## Screening crystals of space group Pmm2 that contain selenium for a target maximum zone-centre phonon frequency without LO shift

This search looks for a crystal with a maximum zone-centre phonon frequency without LO shift of 254.77 cm⁻¹, within 6.00 cm⁻¹, among 11 crystals of space group Pmm2 that contain selenium. Each candidate is calculated separately with PET-OMat-S as implemented in UPET. The table below lists the volume per atom of each candidate, taken from earlier calculations.

| candidate | volume per atom (Å³) |
|---|---|
| BeCd2PbSe4 | 27.965 |
| CaCdSeS | 30.706 |
| CdHgSeS | 28.418 |
| RbLuTeSe | 44.571 |
| Ge2SeS | 22.452 |
| CdSnSeS | 32.152 |
| Cd2Ge2Te2SeS | 27.180 |
| MgMnSeS | 24.299 |
| MgCdSeS | 26.413 |
| KLuTeSe | 42.444 |
| MgCdTeSe | 31.738 |

Among crystals of space group Pmm2 that contain selenium, a larger volume per atom has in earlier results mostly gone with a lower maximum zone-centre phonon frequency without LO shift, and the choice is made accordingly. Starting with CdHgSeS, the calculated maximum zone-centre phonon frequency without LO shift is 232.29 cm⁻¹. Since the value falls short of the target, the search moves to a smaller volume per atom and takes Cd2Ge2Te2SeS (27.180 Å³). Its result is 258.22 cm⁻¹. This lies within the tolerance, which identifies this crystal as the one sought.